# Matching a wanted density within crystals that contain indium

Among 17 crystals that contain indium, we seek one whose density equals 5.004 g/cm³ within 0.200 g/cm³, evaluating the candidates one after another with PBEsol in VASP. For each candidate, the mean atomic mass is already available, as shown in the following table.

| candidate | structure | mean atomic mass (u) |
|---|---|---|
| Ga2In2SbAsP2 | P3m1 | 78 |
| AlGa5In2P8 | P3m1 | 53 |
| MgInPO5 | P2_1/c | 31 |
| InAsO4 | P3_121 | 42 |
| CsKInAgBr6 | F-43m | 87 |
| TaInSeS | Pmm2 | 102 |
| Na4InBH8Cl2O8 | P-4m2 | 18 |
| GaIn2As3 | P-3m1 | 87 |
| Al3InAs3P | Cm | 56 |
| Al2GaInN4 | R3m | 37 |
| La2InFeO6 | R-3 | 54 |
| Al2GaInAs2P2 | Cm | 56 |
| In4Si3O12 | I-43d | 39 |
| InAuS3 | C2/c | 82 |
| In4Sb3N | P-43m | 105 |
| Ga2InAs3 | C222_1 | 80 |
| In12FeOs3 | Amm2 | 125 |

The choice of candidates was guided by earlier results for crystals that contain indium, in which a higher mean atomic mass mostly came with a higher density.

Starting with Al3InAs3P, the calculated density is 4.003 g/cm³. With the result too low, the search moves to Ga2InAs3, whose mean atomic mass of 80 u is higher, and obtains 5.431 g/cm³. Following a linear estimate of about 73 u for the mean atomic mass, we choose Ga2In2SbAsP2, the closest remaining candidate at 78 u, and obtain 5.123 g/cm³. Its value matches the target of 5.004 g/cm³ within the tolerance, so this crystal is the one the search was looking for.